The task is to find, among 9 sodium-doped crystals, one with a change in volume per atom of 1.926 % within 0.100 %. Candidates are calculated one by one with r2SCAN+rVV10 in the unnamed code.

The following table lists the distance to the site's neighbours for every candidate, taken from earlier calculations.

```
candidate   crystal structure                      defect  mean distance to neighbours (Å)
GeSb2Te4                  R3m  Na-doped, cell of 28 atoms                           3.1074
InSe                    P-6m2  Na-doped, cell of 32 atoms                           2.9973
ZrO2                   P2_1/c  Na-doped, cell of 24 atoms                           2.3164
PtSe2               CdI2 type  Na-doped, cell of 54 atoms                           2.7525
SnPb5Te4S2                 Pm  Na-doped, cell of 24 atoms                           3.1079
SiGe              zinc blende  Na-doped, cell of 54 atoms                           2.7595
PbTe                rock salt  Na-doped, cell of 32 atoms                           3.2283
LiO                  P6_3/mmc  Na-doped, cell of 72 atoms                           2.2234
SrCl2                fluorite  Na-doped, cell of 48 atoms                           3.0116
```

Among sodium-doped crystals, a larger distance to the site's neighbours has mostly gone with a smaller change in volume per atom in earlier results, and the search uses this as a guide.

Starting with Na-doped InSe, the result is −0.124 %. To raise the result, a crystal with a smaller distance to the site's neighbours is taken: Na-doped ZrO2 (2.3164 Å). Its result is 1.951 %. The result lies within the tolerance, so this crystal is the one sought. The search took two runs.